The density of La5YO9 (P3m1) should come to 6.50 g/cm³, within 0.01 g/cm³. I searched for the biaxial strain in the (0001) plane that does this, using PBE in VASP. The calculations can only be done at -2.4, -1.2, 0, +1.2 and +2.4 %, so those are the values to pick from.

I began with a run at 0 %. It came out at 6.36 g/cm³. The value so far is too low. We know that stretching a crystal usually lowers its density. So I tried -2.4 % next. It gives 6.49 g/cm³. This lies within the tolerance of the target. The search took two runs.